We seek the thickness of a film with (110) faces for which the net spin moment per atom of Mn2AlGa (Pmmm) equals 1.512 μB within 0.008 μB. The calculations are done with r2SCAN using the unnamed code. The geometries used here come from an earlier relaxation with PBE. Runs were possible only at the settings 6.5, 8.7, 10.9 and 13 Å.

The starting point is 6.5 Å. It gives 1.664 μB. Since the first setting lies at one end of the range, a result that is too high leaves only one side open. The search moves to 8.7 Å. This run gives 1.563 μB. The target has not yet been reached in this direction. We go on to 10.9 Å. The result is 1.517 μB. This is close enough to the target value of 1.512 μB. The search therefore ends.